For TiSe2 (CdI2 type), the pressure that gives a density of 5.96 g/cm³, within 0.02 g/cm³, is sought here with LDA in VASP. The accessible settings are limited to 0, 1, 2 and 4 GPa, and no intermediate values can be run.

The first run, at 0 GPa, gives 5.74 g/cm³. At this stage the value is too low. Given that pressure raises the density, 2 GPa is the setting to try next, and it gives 5.96 g/cm³. Here the result falls within the tolerance, which concludes the search.